Our task is to locate the pressure that brings the Fermi velocity of K (bcc) to 8.33 ×10⁵ m/s, within 0.06 ×10⁵ m/s, by means of PBEsol calculations in Quantum ESPRESSO. Only the settings 0, 2, 4 and 6 GPa may be used for runs. Intermediate values are not accessible.

We begin at 0 GPa, which yields 8.47 ×10⁵ m/s. The first run was made at the extreme setting, and the value obtained is too high. Only settings on one side remain, so 4 GPa is taken next. It gives 7.57 ×10⁵ m/s.

The results at 0 GPa and 4 GPa lie on either side of the target, so we choose 2 GPa, which lies between them. This gives 8.15 ×10⁵ m/s. The search ends without a suitable setting. The results for 0 GPa and 2 GPa, which are adjacent settings, lie on either side of 8.33 ×10⁵ m/s, yet neither is within the tolerance. Of the two, 0 GPa comes closest, giving 8.47 ×10⁵ m/s. Interpolating linearly between them, one would reach the target at about 0.9 GPa.